## Finding the biaxial strain in the (110) plane at which SiO2 (I-4) reaches a target minimum direct gap

At what biaxial strain in the (110) plane does SiO2 (I-4) reach a minimum direct gap of 5.72 eV, within 0.01 eV? Calculations with PBE+D3 in GPAW can answer that, as follows. Before these calculations, the structures had been relaxed with a different method, PBE. Runs can be set up at -1.5, -0.75, 0, +0.75 and +1.5 %, but not at any setting other than these.

At 0 % the result is 5.66 eV. Too low so far. To see which way the value moves, a second run at +1.5 % is needed, and it gives 5.56 eV.

From a straight line through the two most recent results, the target should be at about -0.90 %. The run at -0.75 %, as close as possible to that, gives 5.71 eV. That counts as a match for the target, and the search is finished after three runs.